## A screen of films with (11-20) faces for a chosen electron affinity

The question was which of 11 films with (11-20) faces had an electron affinity of 4.5 eV, within 0.1 eV. We calculated the electron affinity one candidate at a time, with PBE in CP2K. The geometries came from an earlier relaxation with PBEsol. Each candidate had a band gap from previous calculations. These values are listed below.

| candidate | crystal structure | film | band gap (eV) |
|---|---|---|---|
| La2MgTiO6(11-20) | R-3 | 5.6 Å | 3.5 |
| Li2HCl(11-20) | R-3m | 11.6 Å | 3.8 |
| MgSnAs2(11-20) | R3m | 8.6 Å | 0.6 |
| ZnSiN2(11-20) | R3m | 7.6 Å | 1.3 |
| GaAlN2(11-20) | R3m | 9.4 Å | 2.1 |
| CdAs2O6(11-20) | P-31m | 7.3 Å | 1.6 |
| MgScGaO4(11-20) | R3m | 6.6 Å | 3.3 |
| SnPb4Se5(11-20) | R-3m | 4.3 Å | 1.3 |
| SiGe2Sn(11-20) | P3m1 | 4.1 Å, H-capped | 2.6 |
| AlAgS2(11-20) | P3m1 | 15.7 Å | 1.6 |
| CaCuP(11-20) | P6_3/mmc | 6.0 Å | 0.5 |

Among films with (11-20) faces, a larger band gap had mostly gone with a smaller electron affinity in earlier results. We used this to choose.

A first calculation on La2MgTiO6(11-20) gave an electron affinity of 2.3 eV. This was too low. We picked ZnSiN2(11-20), with a smaller band gap of 1.3 eV. The result was 4.3 eV. Too low. The next candidate needed a smaller band gap. MgSnAs2(11-20) had 0.6 eV and gave 4.5 eV. That result lay within the tolerance. This was the crystal looked for, found after three runs.